For HfN (zinc blende), the biaxial strain in the (110) plane giving a volume per atom of 14.43 Å³ within 0.03 Å³ is searched for, using PBEsol as implemented in GPAW. The settings considered here are restricted to -1, 0, +1 and +2 %.

At 0 %, a value of 14.52 Å³ is obtained. It is known that stretching a crystal usually gives it more volume. With the current value too high, the calculation was therefore repeated at −1 %, which yielded 14.36 Å³. The target of 14.43 Å³ lies between the results for the neighbouring settings −1 % and 0 %, but neither result falls within the tolerance. The closest is −1 %, with 14.36 Å³. Linear interpolation between the two results places the target at about −0.6 %.